The question was at which pressure the minimum direct gap of SiSn (wurtzite) reached 0.81 eV, within 0.01 eV. It was answered with LAK calculations in VASP. Runs were available for 0, 1, 2 and 4 GPa, and only for these.

Starting at 0 GPa, the calculation returned 0.73 eV.

The first run used a setting at one end of the range and gave a value that was too low. The search therefore moved to the only side left and tried 2 GPa, which gave 0.81 eV. The result lay within the tolerance of the target, so no further runs were made.